**A search among crystals that contain strontium for a chosen formation energy**

The task is to identify, from 13 crystals that contain strontium, a crystal whose formation energy equals −0.47 eV/atom within 0.09 eV/atom. I proceed candidate by candidate, calculating the formation energy with PBE in VASP 6.6.1. Earlier calculations provide the mean nearest-neighbour distance of every candidate, and I collect them here.

| candidate | mean nearest-neighbour distance (Å) |
|---|---|
| SrCaTiSnO6 (Pmmm) | 2.141 |
| SrAgAu4 (Cmmm) | 2.922 |
| BaSrCuTeO2 (P4/mmm) | 2.515 |
| Sr2P2CCl2 (C2/m) | 2.379 |
| K5Sr2P3 (Fmmm) | 3.319 |
| BaSrIn4Bi4 (P-3m1) | 3.060 |
| Sr3Hg (Fm-3m) | 3.749 |
| Ba2SrTi3O9 (Amm2) | 2.062 |
| SrZnS2 (R-3m) | 2.728 |
| SrLaZnSbO6 (F-43m) | 2.163 |
| Sr2ZrSnO6 (Pmm2) | 2.216 |
| Sr2TiSnO6 (P4/m) | 2.126 |
| BaSrCu4B4O12 (I422) | 1.608 |

To choose among the candidates, I rely on a trend seen in earlier results for crystals that contain strontium: where the mean nearest-neighbour distance is larger, the formation energy is mostly higher as well.

1. I began with Sr2ZrSnO6, for which the formation energy comes out as −2.74 eV/atom.
2. Too low. The next choice is therefore K5Sr2P3, with a larger mean nearest-neighbour distance of 3.319 Å. Its result is −0.50 eV/atom.

That matches the target of −0.47 eV/atom, and the search among the crystals is complete.